Using GPAW 26.7.0 at the PBEsol level, we calculate the ionisation energy of 11 films with (010) faces one at a time until a value of 4.76 eV, within 0.06 eV, is found.

For each candidate, the band gap is already available from earlier calculations and is reported below.

| candidate | crystal structure | film | band gap (eV) |
|---|---|---|---|
| Al2Ga3Sb3As2(010) | Cm | 8.4 Å | 0.76 |
| RbK2Cl3(010) | Immm | 9.5 Å | 4.93 |
| InCuSeS(010) | Cc | 4.0 Å | 1.40 |
| SiSn(010) | Cm | 8.4 Å, H-capped | 1.00 |
| ZnSiS3(010) | Cc | 11.1 Å | 1.72 |
| Ge5Te3S2(010) | Cm | 6.0 Å | 0.51 |
| ZnCd3Te4(010) | Cm | 6.8 Å | 1.92 |
| Ge3Sn3Te3SeS2(010) | Cm | 6.2 Å | 0.45 |
| Ge4Sn2Te3Se3(010) | Cm | 18.8 Å | 0.30 |
| MgCd2HgSe4(010) | Cm | 10.7 Å | 1.27 |
| Ag2S(010) | Cmcm | 6.9 Å | 1.53 |

Previous results for films with (010) faces reveal a positive correlation: those with a larger band gap mostly exhibit a higher ionisation energy. This informs the order of evaluation. The search starts with MgCd2HgSe4(010), yielding 5.72 eV. The result is above the target, so Ge4Sn2Te3Se3(010), with a smaller band gap of 0.30 eV, is calculated next and gives 4.49 eV. A linear estimate from the last two results suggests that the target corresponds to a band gap near 0.51 eV. The nearest remaining candidate is Ge5Te3S2(010), with 0.51 eV, which yields 4.77 eV. This crystal therefore meets the criterion of 4.76 eV, and the search concludes after three runs.